Of 9 crystals that contain sodium, which reaches a minimum direct gap of 5.255 eV, within 0.100 eV? Calculations with rSCAN in GPAW answer this, one candidate at a time. Geometries come from a prior relaxation with r2SCAN.

For all candidates the mean atomic mass is known and listed below.

| candidate | structure | mean atomic mass (u) |
|---|---|---|
| NaN3 | R-3m | 16 |
| NaGaO2 | P6_3/mmc | 31 |
| NaN3 | C2/m | 16 |
| NaMgSb | P4/nmm | 56 |
| NaLaCo4O8 | F-43m | 38 |
| NaYCo4O8 | F-43m | 34 |
| NaClO4 | F-43m | 20 |
| NaScS2 | R-3m | 33 |
| NaLiSiH6 | F-43m | 7 |

Among crystals that contain sodium, those with a higher mean atomic mass have mostly had a smaller minimum direct gap in earlier results, and the search uses this. The first candidate is NaMgSb, with a minimum direct gap of 1.581 eV. The value lies below the target, so NaClO4 is chosen for its lower mean atomic mass, 20 u. It yields 5.301 eV. The result is within the tolerance. This crystal is the one sought, found after two runs.